A minimum direct gap of 3.9 eV, with a tolerance of 0.1 eV, is to be found among 13 crystals of space group Imm2. Each candidate is calculated separately with TPSS in VASP. For each candidate, mean nearest-neighbour distance is already known from earlier calculations and is listed here:

| candidate | mean nearest-neighbour distance (Å) |
|---|---|
| Zn3Cd4Te7 | 2.736 |
| Al3As2P | 2.411 |
| TaNbN2 | 2.231 |
| Zn3Cd4S7 | 2.435 |
| Cd3Te2Se | 2.747 |
| Si2GeSnO8 | 1.810 |
| Mg3Te2Se | 2.671 |
| Al3AsP2 | 2.391 |
| TiSiO4 | 1.675 |
| Al3P2N | 2.072 |
| HfSiO4 | 1.705 |
| SnSiO4 | 1.699 |
| Al3SbP2 | 2.423 |

Earlier results for crystals of space group Imm2 indicate that those with a larger mean nearest-neighbour distance mostly have a smaller minimum direct gap, and the choice was guided by this. The search begins with Zn3Cd4Te7. Its minimum direct gap comes out as 0.9 eV. The value is too low. A candidate with a smaller mean nearest-neighbour distance, Si2GeSnO8 at 1.810 Å, was calculated next and yields 2.7 eV. This is too low, so a crystal with a smaller mean nearest-neighbour distance is taken next: TiSiO4, with a mean nearest-neighbour distance of 1.675 Å. It gives 3.9 eV. This crystal is thus the one that was sought, found after three runs.